**The biaxial strain in its plane that gives NbSeI2 (single layer) a chosen band gap**

At which biaxial strain in its plane does NbSeI2 (single layer) have a band gap of 0.681 eV, to within 0.020 eV? We address this with PBEsol calculations in GPAW. Runs were possible only at the settings -2.4, -1.2, 0, +1.2 and +2.4 %.

Run one is at 0 %, with a result of 0.622 eV. The result is below the target. With only one point, the direction is unknown. A run at +2.4 % gives 0.733 eV. The last two runs suggest, on a straight line, a setting of about +1.3 %. The closest available choice is +1.2 %, which gives 0.679 eV. The tolerance is met, and the search stops after three runs.

The table below lists all runs described above, in the order in which they were made.

| strain (%) | band gap (eV) |
|---|---|
| 0 | 0.622 |
| 2.4 | 0.733 |
| 1.2 | 0.679 |